Setting the lattice parameter c of Cu2ZnSnSe4 (I-42m) through the share of Se replaced by Ge

Which share of Se replaced by Ge gives Cu2ZnSnSe4 (I-42m) a lattice parameter c of 11.6929 Å, within 0.0100 Å? Runs with optPBE-vdW in VASP 6.6.1 settle the question. Calculations are available only at the following settings: 0, 6.25, 12.5 and 25 %.

The search begins at 6.25 %, with a result of 11.6536 Å. This is too low, and one run does not show which way to go. A second run at 25 % gives 11.9086 Å. Since the results at 6.25 % and 25 % bracket the target, a run at 12.5 % comes next and gives 11.6877 Å. The target of 11.6929 Å is thus met within the tolerance, and the search stops here.